We searched for the biaxial strain in the (0001) plane at which Al2SeS (P3m1) had a minimum direct gap of 2.50 eV, allowing a deviation of 0.07 eV. All runs used r2SCAN+D3(BJ) in VASP. We could only run calculations at 0, +1.5, +3 and +4.5 %, so we limited the search to these settings.

We started at 0 % and got 2.71 eV. We had started at one end of the range, and the result there was already too high. Because no setting lay further out on that side, the search could only continue in the other direction. The next run used +1.5 % and returned 2.65 eV. Using a linear estimate from the last two runs, we expected the target at about +5.2 %. The run at +4.5 %, the nearest available setting, gave 1.95 eV. We knew the target lay somewhere between +1.5 % and +4.5 %. So we ran +3 %, between those two settings, and obtained 2.29 eV. The search finished with no match. Between the neighbouring settings +1.5 % and +3 % the result passed through the target of 2.50 eV, but neither run came within the tolerance. The closer of the two was +1.5 %, which gave 2.65 eV. A straight line through both results reached the target at about +2.1 %.